The task is to determine the pressure that brings the lattice parameter a of CoPdPtSi3 (P4mm) to 2.896 Å ± 0.005 Å, by calculations with PET-OMat-S in UPET. The accessible settings are limited to 0, 5, 10, 15 and 20 GPa.

The first run, at 0 GPa, gives 2.949 Å. It is established that pressure usually shortens the lattice parameters. With the value so far too high, the search continues at 5 GPa. The result is 2.921 Å. By a linear estimate from the two most recent runs, the target lies at about 9.5 GPa. At 10 GPa, the nearest available setting, the result is 2.896 Å. With 2.896 Å at 10 GPa, the requirement is satisfied. In total, three runs were made.